### Screening crystals of two elements by Fermi velocity

The task is to identify which of 14 crystals of two elements has a Fermi velocity within 0.200 ×10⁵ m/s of 9.432 ×10⁵ m/s, calculating the Fermi velocity with PBE+D3(BJ) in the unnamed code for one candidate at a time.

The mean atomic mass of each candidate is known in advance:

```
candidate	mean atomic mass (u)
PtSn2 (P-3m1)	144
VTe2 (CdI2 type)	102
PdRu3 (Cu3Au type)	102
GaSe (P6_3/mmc)	74
CuBr2 (P4/mmm)	74
SiTe2 (CdI2 type)	94
ZrTe2 (CdI2 type)	115
MnS (P4/nmm)	43
HfSe2 (fluorite)	112
MoN (WC type)	55
CuI2 (P4/mmm)	106
GaS (zinc blende)	51
CuS (P4/nmm)	48
NbO2 (CdI2 type)	42
```

Among crystals of two elements, a higher mean atomic mass has mostly gone with a higher Fermi velocity in earlier results, and the search uses this as a guide.

For MoN, the first candidate, the Fermi velocity comes out at 6.293 ×10⁵ m/s. To bring the value up, HfSe2 is chosen for its higher mean atomic mass of 112 u. It yields 5.399 ×10⁵ m/s. Contrary to the rule of thumb, HfSe2 lies further from the target than the previous candidate. The mean atomic mass evidently does not decide the outcome alone, and the search goes on. Since the value is below the target, the next candidate has a higher mean atomic mass: PtSn2 at 144 u, giving 9.523 ×10⁵ m/s. With this result the crystal in question is found, after three runs.